For 13 crystals of two elements, the density is calculated successively with SevenNet-l3i5+D3(BJ) in SevenNet until one is found with a value of 5.738 g/cm³, within 0.100 g/cm³. The mean atomic mass of each candidate is already known and is listed in the following table.

```
candidate,structure,mean atomic mass (u)
SiBr3,C2/m,66.95
GeO2,P3_221,34.88
GaS,P6_3/mmc,50.89
CdF2,P-3m1,50.14
GaSe,P6_3mc,74.35
Li3N,P6/mmm,8.71
CdTe,wurtzite,120.00
Al2O3,R3m,20.39
HfO2,P6_222,70.16
P2S5,Fdd2,31.75
CdSe,wurtzite,95.69
Sc2O3,P-3m1,27.58
ZnSe,zinc blende,72.18
```

Earlier results for crystals of two elements show that those with a higher mean atomic mass mostly have a higher density, and this tendency guides the choice of candidates.

For HfO2, the first candidate, the density is found to be 4.702 g/cm³.

As the result is too low, CdSe is chosen next, its mean atomic mass of 95.69 u being higher. It produces 5.520 g/cm³.

Since the value falls short of the target, the search turns to a crystal with a higher mean atomic mass, namely CdTe (120.00 u). The result is 5.720 g/cm³.

With this value the search is complete, as this crystal meets the requirement.